Task: set the biaxial strain in the (0001) plane so that the band gap of Al5InN6 (P3m1) is 1.291 eV, within 0.020 eV. Method: PBEsol. Program: PySCF. The structures used here come from a relaxation with r2SCAN. That step came first. The available settings are -3, -2, -1 and 0 %. No other setting can be run.

First run at 0 %. Result: 1.506 eV. The first run used a setting at one end of the range. Its value was too high. Only settings on one side remain. The next run uses -1 %. It gives 1.411 eV. The last two runs define a straight line. It meets the target near -2.3 %. The closest setting is -2 %, which gives 1.302 eV. This is close enough. The search stops.